# Finding a wanted transverse speed of sound among crystals of space group P4/nmm

I have 12 crystals of space group P4/nmm to choose from and want one with a transverse speed of sound of 2.178 km/s, within 0.090 km/s. The transverse speed of sound is calculated with PBEsol in the unnamed code, candidate by candidate. I start from the mean nearest-neighbour distance of each candidate, known from earlier calculations:

| candidate | mean nearest-neighbour distance (Å) |
|---|---|
| PaSb2 | 3.08 |
| NaMgBi | 3.06 |
| TaNbC2 | 2.21 |
| YMnC | 2.22 |
| NaMgP | 2.69 |
| ZrPtGe2 | 2.69 |
| ZrAg | 2.88 |
| TaRuGe | 2.60 |
| ScInN2 | 2.23 |
| WO3 | 1.83 |
| TiNbN2 | 2.10 |
| CoNiPt4 | 2.60 |

For crystals of space group P4/nmm, earlier results suggest that the transverse speed of sound is mostly lower where the mean nearest-neighbour distance is larger. I let this guide the search.

The first candidate is NaMgP. Its transverse speed of sound comes out as 3.366 km/s.

That is too high, so I turn to a crystal with a larger mean nearest-neighbour distance: PaSb2, whose mean nearest-neighbour distance is 3.08 Å. It gives 2.132 km/s.

This is the crystal I was looking for, so the search ends here.